## Finding a target maximum zone-centre phonon frequency without LO shift among crystals that contain arsenic

The task: among 10 crystals that contain arsenic, find one with a maximum zone-centre phonon frequency without LO shift of 276.6 cm⁻¹, within 7.0 cm⁻¹. Each candidate is calculated in turn with PET-MAD-S 1.6 in UPET. For every candidate, the mean atomic mass is known in advance:

| candidate | mean atomic mass (u) |
|---|---|
| In3AsP2 (C222) | 80.2 |
| Ga4BSb3As2 (R3m) | 80.5 |
| In5Sb2As2P (R3m) | 99.8 |
| Al5Ga2As5P2 (R3m) | 50.8 |
| Ag4SbAs (P4mm) | 104.7 |
| NbAs (WC type) | 83.9 |
| AlAs (zinc blende) | 51.0 |
| Mo2AsP (P-6m2) | 74.4 |
| Ga5As4P (Imm2) | 67.9 |
| Al3GaSb3As (Cm) | 73.9 |

Earlier results for crystals that contain arsenic show a trend. Those with a higher mean atomic mass mostly have a lower maximum zone-centre phonon frequency without LO shift. This guides the choice.

The first candidate is In3AsP2. Its maximum zone-centre phonon frequency without LO shift comes out at 315.6 cm⁻¹. Above target, so the search turns to a higher mean atomic mass. NbAs has 83.9 u and gives 274.6 cm⁻¹. The result matches 276.6 cm⁻¹ within the tolerance. The search among the crystals stops here.